Exercise: screening point defects in crystals that contain nitrogen by defect formation energy

We look for a crystal with a defect formation energy of 6.26 eV, give or take 0.30 eV, among 12 point defects in crystals that contain nitrogen. The calculations use PBE in the unnamed plane-wave code and are done for one candidate at a time.

Before the search, we gather the outward shift of the neighbours of each candidate from earlier calculations into a table.

```json
[
  {"candidate": "Zr6HfC2N5", "crystal structure": "Cm", "defect": "Zr vacancy (site 5 of 6), cell of 27 atoms", "mean outward shift of neighbours (Å)": 0.113},
  {"candidate": "Zr2Hf2N3", "crystal structure": "R3m", "defect": "Zr vacancy (3-fold site), −0.8% biaxial strain in the (0001) plane, cell of 27 atoms", "mean outward shift of neighbours (Å)": 0.051},
  {"candidate": "In2PN", "crystal structure": "P-4m2", "defect": "In vacancy, cell of 31 atoms", "mean outward shift of neighbours (Å)": -0.170},
  {"candidate": "Y2Sc3InN6", "crystal structure": "Pm", "defect": "N vacancy (site 6 of 6), cell of 35 atoms", "mean outward shift of neighbours (Å)": 0.018},
  {"candidate": "VMoN2", "crystal structure": "P6_3/mmc", "defect": "Mo vacancy, cell of 31 atoms", "mean outward shift of neighbours (Å)": 0.007},
  {"candidate": "YScGaN3", "crystal structure": "P3m1", "defect": "Y-on-Ga antisite, cell of 24 atoms", "mean outward shift of neighbours (Å)": 0.084},
  {"candidate": "LaSc3N4", "crystal structure": "Cmmm", "defect": "La vacancy, cell of 31 atoms", "mean outward shift of neighbours (Å)": 0.087},
  {"candidate": "HfWCN", "crystal structure": "P3m1", "defect": "C-on-N antisite, cell of 36 atoms", "mean outward shift of neighbours (Å)": -0.005},
  {"candidate": "SiGe4SnN8", "crystal structure": "R3m", "defect": "Si-on-Ge antisite (6-fold site), cell of 28 atoms", "mean outward shift of neighbours (Å)": -0.067},
  {"candidate": "Nb2CN", "crystal structure": "Pmm2", "defect": "Nb vacancy (next to 2 C and 4 N), cell of 31 atoms", "mean outward shift of neighbours (Å)": 0.156},
  {"candidate": "ScIn2N3", "crystal structure": "Cmc2_1", "defect": "In vacancy (site 1 of 2), cell of 23 atoms", "mean outward shift of neighbours (Å)": 0.241},
  {"candidate": "Hf2TiNb3N6", "crystal structure": "P3m1", "defect": "N vacancy (site 5 of 6), cell of 47 atoms", "mean outward shift of neighbours (Å)": 0.024}
]
```

For point defects in crystals that contain nitrogen, earlier results suggest that the defect formation energy tends to be higher when the outward shift of the neighbours is larger. We let this guide the search.

Starting with the N vacancy in Hf2TiNb3N6, we find a defect formation energy of 2.92 eV.

Since the value is too low, we look for a larger outward shift of the neighbours. The Nb vacancy in Nb2CN, at 0.156 Å, gives 3.95 eV.

The result is below the target. The next candidate should have a larger outward shift of the neighbours, so we take the In vacancy in ScIn2N3 (0.241 Å) and obtain 6.11 eV.

This crystal meets the requirement, and we stop here after three runs.